The task is to find, among 11 films with (001) faces, a crystal with a surface energy of 1.641 J/m², within 0.090 J/m². Candidates are calculated one after another with optB88-vdW in CP2K 2026.2.

Values of the mean nearest-neighbour distance from earlier calculations are available for all candidates and are listed below.

<table>
<tr><th>candidate</th><th>crystal structure</th><th>film</th><th>mean nearest-neighbour distance (Å)</th></tr>
<tr><td>KVSe2(001)</td><td>C2/c</td><td>5.2 Å</td><td>2.5620</td></tr>
<tr><td>ZnWO4(001)</td><td>P2/c</td><td>9.9 Å</td><td>1.8382</td></tr>
<tr><td>TlBr(001)</td><td>rock salt</td><td>10.2 Å</td><td>3.3036</td></tr>
<tr><td>ZrTiO4(001)</td><td>P2_12_12</td><td>11.4 Å</td><td>1.9584</td></tr>
<tr><td>TaC(001)</td><td>rock salt</td><td>9.0 Å</td><td>2.1374</td></tr>
<tr><td>PdSi(001)</td><td>Pnma</td><td>9.1 Å</td><td>2.4447</td></tr>
<tr><td>CsI3(001)</td><td>Pnma</td><td>10.1 Å</td><td>3.1993</td></tr>
<tr><td>PbSe(001)</td><td>rock salt</td><td>15.5 Å</td><td>3.0112</td></tr>
<tr><td>TiGe2(001)</td><td>Fddd</td><td>10.9 Å</td><td>2.6224</td></tr>
<tr><td>RuO2(001)</td><td>rutile</td><td>4.6 Å</td><td>1.8854</td></tr>
<tr><td>HfO2(001)</td><td>P2_1/c</td><td>7.8 Å</td><td>1.9836</td></tr>
</table>

The choice is guided by earlier results for films with (001) faces, which show that those with a larger mean nearest-neighbour distance mostly have a lower surface energy.

We begin with CsI3(001), which gives 0.213 J/m². The value is below the target, which points to a smaller mean nearest-neighbour distance. Accordingly, PdSi(001) (mean nearest-neighbour distance 2.4447 Å) is calculated and gives 1.656 J/m². With this value the target of 1.641 J/m² is met within the tolerance, and this crystal is taken as the one sought.